# Finding the share of Hf replaced by Zr that sets the density of BaSrHf2O6 (P4/mmm)

Worked exercise: using PBEsol in VASP, determine the share of Hf replaced by Zr for which the density of BaSrHf2O6 (P4/mmm) equals 7.148 g/cm³ to within 0.100 g/cm³. Only the settings 0, 25, 50, 75 and 100 % can be computed. Intermediate values are not available.

The first run, at 50 %, gives 6.895 g/cm³. We are below the target, but with only one point we cannot say which way to move. A run at 100 % gives 5.799 g/cm³. The last step went the wrong way, so the next run is on the other side, at 0 %. It gives 8.020 g/cm³. With the target bracketed by 0 % and 50 %, the next trial is at 25 %, which returns 7.454 g/cm³. The target of 7.148 g/cm³ lies between the results for 25 % and 50 %, which are neighbouring settings, but neither result is within the tolerance. The closer of the two is 50 %, with 6.895 g/cm³. A straight line between the two results reaches the target at about 39 %.